The aim was to find the thickness of a film with (11-20) faces at which the work function of HfMoCN (P3m1) reached 3.97 eV, within 0.01 eV. This was done with PBEsol calculations in the unnamed code. Runs were possible at 4.5, 5.9, 7.4 and 8.9 Å and at no intermediate or further settings.

Starting at 8.9 Å, the first result was 4.06 eV. At the outermost setting the value was too high. This left the settings on one side only, and of these 7.4 Å was taken next. It gave 4.05 eV. That step moved towards the target without reaching it, and a run further on, at 4.5 Å, gave 3.86 eV. Because the target was enclosed by the results at 4.5 Å and 7.4 Å, the next run was made in between, at 5.9 Å, giving 3.97 eV. Since this fell within the tolerance, the search stopped after four runs.

The complete sequence of runs is summarised in the table that follows.

| thickness (Å) | work function (eV) |
|---|---|
| 8.9 | 4.06 |
| 7.4 | 4.05 |
| 4.5 | 3.86 |
| 5.9 | 3.97 |